This entry searches 10 crystals that contain tungsten for a density of states near the Fermi level of 0.476 states/eV per atom within 0.030 states/eV per atom. Each candidate is calculated in turn with LDA in SIESTA 5.4.2. The crystal structures were relaxed beforehand with PBEsol. The mean atomic mass is already known for each candidate:

<table>
<tr><th>candidate</th><th>structure</th><th>mean atomic mass (u)</th></tr>
<tr><td>WMo2</td><td>I4/mmm</td><td>125.25</td></tr>
<tr><td>WSiGe</td><td>Cmcm</td><td>94.85</td></tr>
<tr><td>WMoSi2Ge2</td><td>P4/mmm</td><td>80.20</td></tr>
<tr><td>WGe2</td><td>I4/mmm</td><td>109.70</td></tr>
<tr><td>TaW3Si3Ge</td><td>Pmm2</td><td>111.17</td></tr>
<tr><td>InW3</td><td>Fm-3m</td><td>166.58</td></tr>
<tr><td>WMoC2</td><td>Pmm2</td><td>75.95</td></tr>
<tr><td>Ni2CuW</td><td>Heusler</td><td>91.19</td></tr>
<tr><td>TiWN</td><td>Pmn2_1</td><td>81.90</td></tr>
<tr><td>WN</td><td>wurtzite</td><td>98.92</td></tr>
</table>

Earlier results for crystals that contain tungsten show that those with a higher mean atomic mass mostly have a higher density of states near the Fermi level. This trend guides the choice of candidates, and it applies only to crystals that contain tungsten. WN comes first and gives 0.661 states/eV per atom. The result exceeds the target. Next is WMoSi2Ge2, whose mean atomic mass is lower at 80.20 u, and it gives 0.155 states/eV per atom. A linear estimate through the last two points gives a mean atomic mass of about 92.08 u, so Ni2CuW, at 91.19 u, is next. It yields 0.872 states/eV per atom. By linear estimate from the last two results, the target lies near a mean atomic mass of 85.12 u. The closest remaining candidate, TiWN at 81.90 u, gives 0.495 states/eV per atom. The search stops here, since this crystal meets the target. Total: four runs.